The target is a density of 8.433 g/cm³ for Hf3Al3C5 (P6_3/mmc), with a tolerance of 0.030 g/cm³. Runs with r2SCAN in VASP are made at different values of the biaxial strain in the (0001) plane until it is met. Runs can be carried out at -2, -1, 0, +1 and +2 %, and at no other setting.

The first setting tried is +1 %. It gives 8.506 g/cm³.

Because stretching a crystal usually lowers its density, the search can respond to a value that is too high in a definite way. It continues with +2 %. That run gives 8.380 g/cm³. The settings +1 % and +2 % are neighbours, and their results enclose the target of 8.433 g/cm³. Both fall outside the tolerance. Of the two, +2 % is closer, with 8.380 g/cm³. The target would be reached at about +1.6 % on a straight line between them.